Which biaxial strain in its plane brings the mean nearest-neighbour distance of TaS2 (single layer) to 2.489 Å, within 0.002 Å? PET-OMat-S calculations in UPET give the answer. Runs are possible only at 0, +1, +2 and +4 %.

The first run, at 0 %, gives 2.484 Å.

Because stretching a crystal usually moves its atoms apart, a value that is too low points to +1 % as the next setting. It gives 2.492 Å. No setting meets the target 2.489 Å. The neighbouring settings 0 % and +1 % bracket it without either result falling within tolerance, and +1 % comes closest with 2.492 Å. Linear interpolation between them puts the target near +0.6 %.